I ran r2SCAN in the unnamed code to find the strain along [001] under uniaxial stress at which ZnHgSe2 (Cm) reaches a minimum direct gap of 0.344 eV. The tolerance was 0.004 eV. Any run would have to use one of -1, 0, +1 and +2 %.

At 0 %, the first result is 0.403 eV. This is too high. I needed a second point to see the direction. At -1 % I get 0.428 eV.

Drawing a straight line through the last two points puts the target near +2.4 %. The nearest setting I can use is +2 %. It gives 0.342 eV. That result meets the target within the tolerance. No further runs are needed.